### Selecting a crystal from crystals of three elements by its band gap

Here 10 crystals of three elements are screened for a band gap of 7.564 eV, within 0.200 eV. The band gap of each candidate is computed separately with HSE06+D3(BJ) in VASP. Each crystal structure had first been relaxed using PBE. The following table lists the mean atomic mass, which is known for every candidate.

```
candidate          mean atomic mass (u)
AlIn3As4 (Pmm2)                    83.9
KBH4 (F-43m)                        9.0
GaInAs2 (R3m)                      83.6
Ba2ZnBi2 (Ibam)                   151.6
AlInS3 (P6_3/mmc)                  47.6
ZnGeN2 (Pna2_1)                    41.5
SiGeO4 (F-43m)                     27.5
LiInTe2 (I4/mcm)                   94.2
Al5As2P3 (I-4m2)                   37.8
In3Sb2As (P3m1)                   110.5
```

Among crystals of three elements, a higher mean atomic mass mostly goes with a smaller band gap, as earlier results show. The search uses this to choose the next candidate.

The first candidate, LiInTe2, gives 1.144 eV.

A result that is too low calls for a lower mean atomic mass. The candidate KBH4 has 9.0 u. It yields 7.481 eV.

With this result, the target of 7.564 eV is met within the tolerance. The crystal sought has thus been found.